I look for a band gap of 3.990 eV, within 0.100 eV, among 11 crystals that contain strontium. Each candidate is calculated separately with PBE0 in PySCF 2.15.1. The geometries come from an earlier PBEsol relaxation. I already have the mean atomic mass for each candidate. It is listed here:

```json
[
  {"candidate": "Sr3SnTe4 (Pm-3m)", "mean atomic mass (u)": 111.50},
  {"candidate": "SrSnTe2 (P4/mmm)", "mean atomic mass (u)": 115.38},
  {"candidate": "Sr3PbO (Pm-3m)", "mean atomic mass (u)": 97.21},
  {"candidate": "SrSe (rock salt)", "mean atomic mass (u)": 83.30},
  {"candidate": "SrTe (rock salt)", "mean atomic mass (u)": 107.61},
  {"candidate": "SrCaAsCl (Pmmm)", "mean atomic mass (u)": 59.52},
  {"candidate": "SrTiO3 (P4mm)", "mean atomic mass (u)": 36.70},
  {"candidate": "SrHF (half-Heusler)", "mean atomic mass (u)": 35.88},
  {"candidate": "SrTiO3 (cubic perovskite)", "mean atomic mass (u)": 36.70},
  {"candidate": "Sr4Te3S (Pm-3m)", "mean atomic mass (u)": 95.67},
  {"candidate": "SrCaAsI (Pmm2)", "mean atomic mass (u)": 82.38}
]
```

Previous results for crystals that contain strontium link mean atomic mass and band gap. Those with a higher mean atomic mass mostly have a smaller band gap, and I choose on that basis. SrCaAsI comes first. It gives 2.042 eV. That is below the target. Next is SrCaAsCl, with a lower mean atomic mass of 59.52 u. Result: 1.396 eV. SrCaAsCl went the wrong way, contrary to the rule of thumb. The mean atomic mass does not decide everything. The search goes on. A lower mean atomic mass is needed after this low result, and SrHF, at 35.88 u, is calculated next, giving 6.846 eV. The result is above the target, so the next pick has a higher mean atomic mass. That is SrTiO3 (P4mm), with 36.70 u, and it gives 4.012 eV. That matches 3.990 eV, so the search ends here.